### A crystal with a target Young's modulus from a set of crystals that contain cadmium

One candidate at a time, MACE-MPA-0 calculations in MACE 0.3.16 give the Young's modulus of 13 crystals that contain cadmium, until one reaches 30.0 GPa within 6.0 GPa.

The formation energy of each candidate is known from earlier calculations:

| candidate | structure | formation energy (eV/atom) |
|---|---|---|
| Cd5TeSeS3 | Imm2 | -0.59 |
| BaSrCd4As4 | P-3m1 | -0.64 |
| Zn4CdHg3Se8 | R3m | -0.49 |
| Zn2Cd2SO3 | P4/mmm | -0.98 |
| Mg3Cd3Se4S2 | Cm | -0.97 |
| Ca2Mg2CdO5 | Immm | -2.54 |
| MgCd4O5 | R-3m | -1.46 |
| ZnCdC2O6 | R32 | -1.55 |
| MgCd | P4/mmm | -0.09 |
| CdCuO2 | P4/mmm | -0.83 |
| Cd2Bi2O7 | Fd-3m | -1.04 |
| Mg2Zn3CdO6 | C2 | -1.88 |
| Cd4SiGeSn2O12 | R-3 | -1.64 |

For crystals that contain cadmium, earlier results show that a higher formation energy mostly goes with a lower Young's modulus, and the choice of candidates follows this.

First, BaSrCd4As4 is calculated: 64.0 GPa.

Too high, so we move to a higher formation energy: MgCd, with -0.09 eV/atom, gives 30.9 GPa.

At 30.9 GPa, MgCd reaches the target of 30.0 GPa. In total, two runs were needed.